Among 9 films with (100) faces, one with an ionisation energy of 5.66 eV (tolerance 0.10 eV) is sought. Each candidate is calculated separately, HSE06@PBE in GPAW. The crystal structures had been relaxed with PBEsol before these calculations. The candidates and their band gaps, as found in earlier calculations, are as follows.

| candidate | crystal structure | film | band gap (eV) |
|---|---|---|---|
| GaInS2(100) | Pmn2_1 | 3.8 Å | 1.92 |
| ZnO(100) | P4_2/mnm | 11.0 Å | 2.72 |
| AlGaInAs3(100) | Imm2 | 4.1 Å | 2.14 |
| Ga2InP3(100) | I-4m2 | 7.9 Å | 1.80 |
| SnSiO4(100) | Pmn2_1 | 5.9 Å | 3.11 |
| Al2GaAsP2(100) | Imm2 | 11.7 Å | 1.82 |
| Nb2SeCO2(100) | P2_1 | 16.3 Å | 1.31 |
| GaIn4P5(100) | Imm2 | 6.1 Å | 1.14 |
| HfSiO4(100) | Pmn2_1 | 6.0 Å | 5.82 |

Earlier results for films with (100) faces show that those with a larger band gap mostly have a higher ionisation energy. This guides the choice of the next candidate.

Run 1, ZnO(100): 7.22 eV. The result is too high. Moving to a smaller band gap, GaIn4P5(100) at 1.14 eV gives 5.64 eV. This crystal is the one that was looked for, and the search ends.